## Si (C2/m): share of Si replaced by Ga for a specified lattice parameter a

At which share of Si replaced by Ga does Si (C2/m) have a lattice parameter a of 13.95 Å, within 0.02 Å? This is determined with r2SCAN calculations in VASP. Calculations can be set up at 0, 3.12, 6.25 and 12.5 % and at no other settings.

The first run, at 0 %, gives 13.83 Å.
The opening run at the end of the available range fell short of the target. With one side excluded, 3.12 % is tried next. It gives 13.91 Å.
Right direction, too short a step. At 6.25 % the result is 14.01 Å.
Look at 3.12 % and 6.25 %. No other setting lies between them. The target of 13.95 Å falls between their results. But both results miss the tolerance. So the search ends with 3.12 % as the closest, at 13.91 Å. Drawing a straight line between the two results gives about 4.4 %.